A target band gap among films with (11-20) faces

Which of 12 films with (11-20) faces has a band gap of 1.94 eV, within 0.10 eV? The band gap is calculated with PBE in GPAW, one candidate at a time.

Each candidate's mean nearest-neighbour distance is already known from past calculations. The table gathers them in one place.

```
candidate          crystal structure                    film  mean nearest-neighbour distance (Å)
In3As2P(11-20)                  P3m1                   6.5 Å                               2.6117
ZnCdTe2(11-20)                  P3m1                   6.7 Å                               2.6726
BaSrF4(11-20)                   R-3m                   4.3 Å                               2.4524
Zn3InCd2(11-20)                    –  9 Å, In at the surface                               2.7361
Mg2AsI(11-20)                    R3m                   8.8 Å                               2.6092
Cd2TeSe(11-20)                  P3m1                   6.8 Å                               2.6738
Mn2BiSb(11-20)                 P-6m2                   8.4 Å                               2.7378
LaTiTaO6(11-20)                 P312                   7.9 Å                               1.9552
Ge2SnTe2Se(11-20)               P3m1                   8.5 Å                               2.7407
AlIn2AsP2(11-20)                P3m1                   4.2 Å                               2.4380
InP(11-20)                  wurtzite                   6.3 Å                               2.5475
Pb2TeSe(11-20)                  R-3m                   6.8 Å                               3.0721
```

Earlier results for films with (11-20) faces show a pattern. Those with a larger mean nearest-neighbour distance mostly have a smaller band gap. That helps steer the search. The search opens with InP(11-20). Its band gap is 1.31 eV. The result is too low. The next pick is AlIn2AsP2(11-20), with a smaller mean nearest-neighbour distance of 2.4380 Å. It returns 1.95 eV. It lies within the tolerance, so this is the crystal that was sought. The search took two runs.